To answer at which biaxial strain in the (100) plane the minimum direct gap of KInBrCl (P4mm) reaches 2.693 eV within 0.006 eV, runs with PBEsol in GPAW 26.7.0 are carried out. Only the settings -1, 0, +1 and +2 % were available for the runs.

With 0 % as the first setting, the result is 2.712 eV. The value is too high. Which way to move is not yet known from one run, so +1 % is tried next and gives 2.738 eV. From a straight line through the last two points, about -0.7 % should reach the target. Running at the nearest setting, -1 %, gives 2.682 eV. The search ends without a match. Between -1 % and 0 %, which are neighbours among the available settings, the result passes the target of 2.693 eV, yet both values stay outside the tolerance. Of the two, -1 % comes closest, at 2.682 eV, and linear interpolation places the target near -0.6 %.

Gathered here, in order of execution, are all the runs discussed in the preceding paragraphs.

| strain (%) | minimum direct gap (eV) |
|---|---|
| 0 | 2.712 |
| 1 | 2.738 |
| -1 | 2.682 |